Selection by minimum direct gap among crystals of four elements

The task is to find which of 11 crystals of four elements has a minimum direct gap of 0.6 eV, within 0.1 eV. The minimum direct gap is calculated for one candidate at a time with PBEsol in VASP. As a guide, the mean atomic mass of each candidate is tabulated below.

<table>
<tr><th>candidate</th><th>structure</th><th>mean atomic mass (u)</th></tr>
<tr><td>Al3Ga2BN6</td><td>Cm</td><td>26.27</td></tr>
<tr><td>Ca2HfSnO6</td><td>Pmm2</td><td>47.34</td></tr>
<tr><td>YAlGaN3</td><td>C2/m</td><td>37.94</td></tr>
<tr><td>VCu3SeS3</td><td>R3m</td><td>52.09</td></tr>
<tr><td>Al2GaIn5N8</td><td>Cm</td><td>50.62</td></tr>
<tr><td>KLaMgH6</td><td>P3m1</td><td>23.15</td></tr>
<tr><td>Y2AlIn3N6</td><td>Cm</td><td>52.77</td></tr>
<tr><td>Mg3ZnSeS3</td><td>Pm</td><td>39.18</td></tr>
<tr><td>LiLaTe2O8</td><td>I-4</td><td>44.09</td></tr>
<tr><td>Li2TaVO6</td><td>R3</td><td>34.18</td></tr>
<tr><td>ZnCd2HgSe4</td><td>Pm</td><td>100.83</td></tr>
</table>

In earlier work on crystals of four elements, crystals with a higher mean atomic mass have mostly shown a smaller minimum direct gap. The next candidate is chosen with this in mind.

1. The search began with LiLaTe2O8. Its minimum direct gap came out as 2.2 eV.
2. The result exceeds the target. The next candidate is therefore Y2AlIn3N6, whose mean atomic mass is higher at 52.77 u. Its result was 0.6 eV.

This identifies the crystal in question, and no further candidates were examined.